The target is a volume per atom of 14.17 Å³ for Si3C (R3m), with a tolerance of 0.02 Å³. The strain along [1-100] under uniaxial stress is varied, and each setting is calculated with Tersoff in LAMMPS. Only the values -4.5, -3, -1.5 and 0 % can be sampled in the calculations.

The search begins at 0 %, which gives 14.43 Å³.

The value so far is too high. We know that stretching a crystal usually gives it more volume. The next run therefore used -3 %. It gave 14.16 Å³.

This meets the target of 14.17 Å³ within the tolerance. The search ends.